**Choosing the strain along [110] under uniaxial stress that gives InCdTeSe (P4/mmm) a target Fermi velocity**

Problem: at which strain along [110] under uniaxial stress does the Fermi velocity of InCdTeSe (P4/mmm) reach 11.082 ×10⁵ m/s, within 0.070 ×10⁵ m/s? We answer this with PBEsol calculations in VASP. Calculations are available only at the following settings: 0, +1.5, +3 and +4.5 %.

At 0 %, the first result is 11.531 ×10⁵ m/s. Our first choice was an extreme setting, and it produced a value that is too high. Only one side of the range is left to search. Running +3 % gives 11.217 ×10⁵ m/s.

Fitting a straight line to the last two results puts the target at roughly +4.3 %. Running at +4.5 %, the nearest setting, gives 10.847 ×10⁵ m/s. Here the search ends without success. The results for +3 % and +4.5 %, two neighbouring settings, bracket the target of 11.082 ×10⁵ m/s, and neither is close enough. We report +3 % as the closest, with 11.217 ×10⁵ m/s. A straight line between the two would reach the target at about +3.5 %.